**Selection among molybdenum-doped crystals by substitution energy**

A crystal is sought among 11 molybdenum-doped crystals whose substitution energy lies within 0.10 eV of 3.01 eV. The candidates are calculated in turn with PET-MAD-S 1.6, run in UPET.

The table below gives the distance to the site's neighbours of every candidate, taken from earlier calculations.

| candidate | crystal structure | defect | mean distance to neighbours (Å) |
|---|---|---|---|
| Ti3Se4 | P6_3/m | Mo-doped, cell of 28 atoms | 2.599 |
| ZrTi2N3 | I4/mmm | Mo-doped, cell of 30 atoms | 2.176 |
| ZrTiN2 | R-3m | Mo-doped, cell of 28 atoms | 2.210 |
| NbN | NiAs type | Mo-doped, cell of 36 atoms | 2.188 |
| WSi2 | I4/mmm | Mo-doped, cell of 27 atoms | 2.603 |
| W2Si3Ge | Cmmm | Mo-doped, cell of 24 atoms | 2.608 |
| Nb3S4 | P6_3/m | Mo-doped, cell of 28 atoms | 2.587 |
| TiAl2 | I4_1/amd | Mo-doped, cell of 24 atoms | 2.809 |
| Hf2Ta2CN3 | P-6m2 | Mo-doped, cell of 32 atoms | 2.286 |
| V3Ni | Pm-3n | Mo-doped, cell of 32 atoms | 2.720 |
| ZrHfCN | R3m | Mo-doped, cell of 28 atoms | 2.291 |

For molybdenum-doped crystals, earlier results suggest that a larger distance to the site's neighbours usually comes with a lower substitution energy, so the choice follows that trend. The calculation for Mo-doped W2Si3Ge, the first candidate, gives a substitution energy of -0.47 eV. Since the value falls short of the target, we turn to a crystal with a smaller distance to the site's neighbours, Mo-doped ZrTi2N3 (2.176 Å). Its result is 2.96 eV. The search ends here after two runs: this crystal meets the target.